## A target mean nearest-neighbour distance among crystals that contain manganese

Our search covers 13 crystals that contain manganese. The target is a mean nearest-neighbour distance of 2.5908 Å with a tolerance of 0.0400 Å. Each step is one calculation with PBE in VASP 6.6.1.

The table below gives the mean atomic mass of each candidate, which is known in advance.

| candidate | mean atomic mass (u) |
|---|---|
| Mn3Au3Sn2 (Amm2) | 124 |
| Mn3Au3O8 (R32) | 63 |
| MnO (C2/m) | 35 |
| Mn3Co3AsP2 (P-62m) | 53 |
| MnNiTe2 (P-3m1) | 92 |
| ZrMnInAu (P4mm) | 114 |
| MnCoSi (Pnma) | 47 |
| Mn2CoCuSb2 (R3m) | 79 |
| YMn6Si4Ge2 (P6/mmm) | 52 |
| Mn3Co5 (Im-3m) | 57 |
| Cs2MnCuI6 (P-3m1) | 115 |
| MnP4 (P-1) | 36 |
| MnRu2Ge (Heusler) | 82 |

Among crystals that contain manganese, a higher mean atomic mass has mostly gone with a larger mean nearest-neighbour distance in earlier results. This helps us decide which candidate to try. The search opens with Mn3Au3Sn2, whose mean nearest-neighbour distance turns out to be 2.8244 Å. The value is above the target. We therefore choose MnNiTe2, which has a lower mean atomic mass of 92 u, and obtain 2.7247 Å. From the last two points, a straight line gives a mean atomic mass of about 49 u for the target. We pick MnCoSi, whose mean atomic mass of 47 u is nearest, and obtain 2.3422 Å. A straight line through the last two results puts the target at a mean atomic mass of about 76 u. Of the crystals left, Mn2CoCuSb2 comes nearest, with 79 u. It gives 2.5257 Å. A linear estimate from the last two results points to a mean atomic mass of about 90 u. Among the remaining crystals, MnRu2Ge is closest at 82 u, and it yields 2.5981 Å. The calculation for MnRu2Ge gives 2.5981 Å, which is close enough. This is the answer.